At which pressure does the elastic constant C11 of Al4C3 (R-3m) come to 344.5 GPa, within 4.0 GPa? This is determined with PBEsol in Quantum ESPRESSO 7.5. No settings other than 0, 4, 8, 12 and 16 GPa were considered in the runs.

The first calculation, at 0 GPa, results in 330.4 GPa.

Since the value at the extreme setting was already too low, the search is limited to the settings on one side. 8 GPa is tried next and gives 373.8 GPa.

The target is estimated at about 2.6 GPa by a straight line through the last two points. A run at 4 GPa, the nearest available setting, gives 352.6 GPa.

No setting meets the target. The neighbouring settings 0 GPa and 4 GPa give results on either side of 344.5 GPa, but neither lies within the tolerance. The closer of the two is 4 GPa, with 352.6 GPa. Linear interpolation between them reaches the target at about 2.5 GPa.